The biaxial strain in the (0001) plane at which Si5Sn3 (R3m) reaches the wanted strain normal to the plane

For Si5Sn3 (R3m), we want a strain normal to the plane of −0.868 % (within 0.090 %) and ask which biaxial strain in the (0001) plane gives it. Calculations with PBE in the unnamed code were used to find out. The runs were limited to -2, -1, +1 and +2 %, so no other settings were available to us.

The run at +1 % comes out at −0.416 %.
So far the value is too high. We know that a crystal that is stretched in a plane usually gets thinner across it, so the next step was +2 %, which gave −0.814 %.
That is within the tolerance, so the search stops here.